Search over pressure for a chosen mean nearest-neighbour distance of FeCo2NiB4 (Pm)

The mean nearest-neighbour distance of FeCo2NiB4 (Pm) was to be brought to 1.9528 Å, within 0.0010 Å, by choosing the pressure. Each run used PET-OMat-S in UPET. Runs were possible only at 0, 4, 8 and 16 GPa.

At 16 GPa, the first run gave 1.9350 Å.

The last value came out too low. As pressure usually brings the atoms closer together, the appropriate side was clear, and 8 GPa produced 1.9469 Å.

A straight line through the last two runs reached the target at about 4.0 GPa. The nearest available setting, 4 GPa, gave 1.9533 Å.

That met the target of 1.9528 Å within the tolerance, which closed the search.

The runs were carried out in the following order.

```
pressure (GPa),mean nearest-neighbour distance (Å)
16,1.9350
8,1.9469
4,1.9533
```